On the pressure required for a given lattice parameter c of H4C9N2O (C2/m)

The task is to find the pressure at which the lattice parameter c of H4C9N2O (C2/m) reaches 3.3803 Å, within 0.0200 Å. This is answered by calculations with r2SCAN+D3(BJ) in the unnamed plane-wave code. Runs are possible at 0, 2, 4 and 6 GPa, and at no intermediate or other setting.

The initial calculation at 0 GPa yields 3.7194 Å. With the value too high, the choice of the next setting follows from physics: pressure usually shortens the lattice parameters. The run at 4 GPa gives 3.4365 Å.

The last step went in the right direction but not far enough, so the next run is made further on, at 6 GPa. It gives 3.3666 Å. This result is acceptable within the tolerance, which ends the search.